## Finding a band gap match among crystals of space group P-3m1 that contain oxygen

Search across 12 crystals of space group P-3m1 that contain oxygen. Target band gap: 1.3 eV ± 0.2 eV. Each candidate is run with r2SCAN in the unnamed plane-wave code.

For each candidate, formation energy is already known from earlier calculations:

```
candidate   formation energy (eV/atom)
YScAl2O6                         -3.53
Ba3TiSn2O9                       -2.78
HfAu2PbO4                        -1.33
SiCO4                            -1.49
K3NaSe2O8                        -1.54
Hf2SnO6                          -3.00
Ti4In2SiO                        -0.82
Li2ScAlO4                        -2.84
V4In2BO                          -0.58
Mg3ZrSn2O9                       -2.12
Zr2HfO6                          -3.70
Gd2O3                            -3.69
```

Earlier results for crystals of space group P-3m1 that contain oxygen show that a higher formation energy mostly comes with a smaller band gap. This guides the choice of candidate. The first crystal calculated is K3NaSe2O8, with a band gap of 4.7 eV. Result too high. Next candidate Ti4In2SiO, formation energy -0.82 eV/atom, higher than before. Result 0.0 eV. The last two points, joined by a straight line, reach the target at formation energy ≈ -1.02 eV/atom. Next HfAu2PbO4 (-1.33 eV/atom): 0.0 eV. Result too low. Next candidate SiCO4, formation energy -1.49 eV/atom, lower than before. Result 2.4 eV. After four runs, the search stops here. The trend in the results and the search rule place the wanted formation energy between -1.49 eV/atom and -1.33 eV/atom, and no untried crystal has a value there. The nearest was SiCO4's, at 2.4 eV.